## Pressure as a means of fixing the lattice parameter b of P3N5 (Imm2)

For P3N5 (Imm2), the pressure is sought that gives a lattice parameter b of 12.911 Å, with a tolerance of 0.010 Å. All runs use PET-OMat-S in UPET. Calculations can be carried out at the following settings only: 0, 2, 4 and 6 GPa.

First setting: 0 GPa. Result: 13.074 Å. The current result is too high. It is known that pressure usually shortens the lattice parameters, so the search moves to 2 GPa, where the value is 12.972 Å.

The last two runs, joined by a straight line, place the target at about 3.2 GPa. At 4 GPa, the nearest setting available, the result is 12.904 Å. This is within the tolerance, and the search ends.